## Dependence of the Fermi velocity of CdAg (CsCl type) on pressure

The aim was to find the pressure that brings the Fermi velocity of CdAg (CsCl type) to 14.67 ×10⁵ m/s, within 0.01 ×10⁵ m/s. The calculations used PBEsol in VASP 6.6.1. The accessible settings are restricted to 0, 1.5, 3 and 6 GPa.

At 3 GPa, the first calculation gave 14.72 ×10⁵ m/s. Since one run alone gives no direction and the value was too high, a second run followed at 0 GPa. It yielded 14.61 ×10⁵ m/s.

The last two runs define a straight line that meets the target at roughly 1.6 GPa. The nearest setting we could use was 1.5 GPa, and it gave 14.67 ×10⁵ m/s. This lies within the tolerance of the target value. No further runs are needed.